Among 12 crystals that contain cadmium, a crystal with a volume per atom of 11.2 Å³, within 0.9 Å³, is sought. Candidates are calculated one after the other with PBEsol in VASP 6.6.1.

The mean atomic mass of each candidate is already known and is listed below.

```
candidate          mean atomic mass (u)
Be4CdSe2S3 (R3m)                  40.26
Ti4CdP4S (I4/mmm)                 45.98
Cd2HgSeS2 (P3m1)                  94.75
Cd4HgSe5 (I-4)                   104.51
MgZn2CdSe3S (Cm)                  67.06
CdSn2Pb3S6 (Cmmm)                 96.98
MgCdNiO3 (Cmcm)                   40.57
CdHg3Te4 (R3m)                   153.07
MgCdPb2Sb4 (I-4)                 129.77
Ti2ZnCdO6 (R3)                    36.95
Mg2Zn3CdO6 (P31m)                 37.76
CdHg2Te3 (Imm2)                  149.40
```

The selection is guided by a trend seen in earlier results for crystals that contain cadmium: where the mean atomic mass is higher, the volume per atom is mostly larger as well.

1. A first calculation was made for CdSn2Pb3S6, giving 24.1 Å³.
2. The last result lies above the target, which points to a crystal with a lower mean atomic mass. Ti2ZnCdO6, at 36.95 u, produces 11.0 Å³.

Since this crystal meets the target, it is taken as the result of the search, which required two runs.